Task: find the thickness of a film with (100) faces that brings the mean nearest-neighbour distance of TiGeO4 (Cmmm) to 1.8682 Å (tolerance 0.0030 Å). Method: rigid-ion Morse, program: LAMMPS. Admissible settings: 6.5, 9.7, 13 and 16.2 Å. No intermediate values can be computed.

Starting at 13 Å gives 1.8554 Å. Too low, direction unknown. Second run at 9.7 Å: 1.8505 Å. Moving away from the target. Reversing to 16.2 Å yields 1.8683 Å. The result lies within the tolerance, and the search stops here, after three runs.